The aim is to find the biaxial strain in the (0001) plane that gives Al4Te2SeS (P3m1) a volume per atom of 27.086 Å³, to within 0.060 Å³. We run calculations with PET-OMat-S+D3(BJ) in UPET to find it. The runs are limited to -1.6, -0.8, 0, +0.8 and +1.6 %.

At 0 %, the first run gives 26.509 Å³. The result was too low, so the setting had to change. From physics, stretching a crystal usually gives it more volume. This points to +0.8 %, which gave 26.793 Å³. A linear estimate from the last two runs gives about +1.63 %. The closest setting we have is +1.6 %. The run there gives 27.064 Å³. So the target of 27.086 Å³ is met within the tolerance. It took three runs.